For GaAlN2 (P3m1), the biaxial strain in the (0001) plane is sought at which the minimum direct gap equals 2.96 eV within a tolerance of 0.01 eV. The calculations are done with PBE+D3(BJ) in Quantum ESPRESSO. The structures entering these calculations were taken from an earlier relaxation with PBEsol. Runs are possible at -2, -1, 0, +1 and +2 %, and at no intermediate or other setting.

The search begins at -2 %, where the result is 2.99 eV.
The first run, at the extreme setting, gave a value that was too high, which leaves only one direction open. The run at -1 % comes next and yields 2.96 eV.
The result agrees with the target of 2.96 eV within the tolerance, so the search is complete after two runs.